## The longitudinal speed of sound of crystals of space group P3m1 that contain sulfur: finding a suitable crystal

Our task is to find, among 16 crystals of space group P3m1 that contain sulfur, a crystal whose longitudinal speed of sound equals 3.01 km/s within 0.07 km/s. Calculations with MACE-MPA-0 in MACE are carried out for one candidate at a time.

We have at our disposal the mean atomic mass of each candidate, listed in the table below.

```
candidate	mean atomic mass (u)
MgZn2HgS4	60.5
Pb2SeS	131.4
Mg6TeSe4S	51.8
Be2Cd4Se3S3	66.7
Mg3HgSe2S2	61.9
Zn2Cd2TeS3	72.4
Zn5HgSe3S3	71.7
Mn2BeSeS2	43.7
BeCdSeS	58.1
Zn4Te2SeS	78.5
ZnCdHgS3	79.1
Mg2Cd2SeS3	56.1
MgZnCd2S4	55.3
ZnHg3Se2S2	111.2
Mg2Zn2SeS3	44.3
LiInS2	46.5
```

Since earlier results for crystals of space group P3m1 that contain sulfur show that a higher mean atomic mass mostly accompanies a lower longitudinal speed of sound, we let the mean atomic mass guide the choice.

The first candidate is BeCdSeS. Its longitudinal speed of sound comes out as 4.43 km/s. The value lies above the target, which points to a crystal with a higher mean atomic mass. For Pb2SeS, with 131.4 u, the result is 2.61 km/s. Assuming a straight-line relation between the last two results, we arrive at a mean atomic mass of about 115.3 u. Taking ZnHg3Se2S2, at 111.2 u the nearest remaining, we find 2.99 km/s. This crystal is therefore the one sought, and the search ends here.